Using PBE in CP2K, I calculate the effective hole mass of 13 crystals of three elements one at a time until one reaches 0.35 mₑ within 0.06 mₑ. The geometries come from a prior relaxation carried out with r2SCAN.

The table gives the minimum direct gap of each candidate, taken from earlier calculations.

\begin{tabular}{lr}
\hline
candidate & minimum direct gap (eV) \\
\hline
Hf3TiO8 (I-42m) & 3.55 \\
CsCu2I3 (Cmcm) & 2.04 \\
ZrGeO4 (Pmmn) & 1.12 \\
TaAgN2 (R-3m) & 1.27 \\
TaCuN2 (R-3m) & 0.76 \\
MgZn4O5 (P6\_3mc) & 1.06 \\
Nb2Pb4O9 (P-3m1) & 2.53 \\
Y2Mg3P4 (P-43m) & 1.83 \\
MgZnO2 (R-3m) & 2.22 \\
Y3Al4N7 (C2/m) & 1.77 \\
SrSi6N8 (Imm2) & 3.67 \\
HfSiC2 (P6\_3mc) & 1.18 \\
CaCO3 (R-3c) & 5.19 \\
\hline
\end{tabular}

The choice follows what earlier results show for crystals of three elements, namely that the effective hole mass tends to rise with the minimum direct gap. First I calculate MgZn4O5 and get 0.86 mₑ. That is too high, so I take a crystal with a smaller minimum direct gap next: TaCuN2, whose minimum direct gap is 0.76 eV. It gives 0.36 mₑ. With this crystal the search is complete after two runs.